The target is a density of 2.710 g/cm³ for Na3BrCl2 (P-6m2), with a tolerance of 0.010 g/cm³. We vary the biaxial strain in the (0001) plane and compute each setting with r2SCAN in VASP 6.6.1. The setup permits runs at -3, -1.5, 0, +1.5 and +3 %. No intermediate or further settings enter the calculation.

We start at 0 % and obtain 2.601 g/cm³.

The current value is too low. Since stretching a crystal usually lowers its density, the search moves to −3 %, which gives 2.717 g/cm³.

This is close enough to the target of 2.710 g/cm³, and the protocol ends after two runs.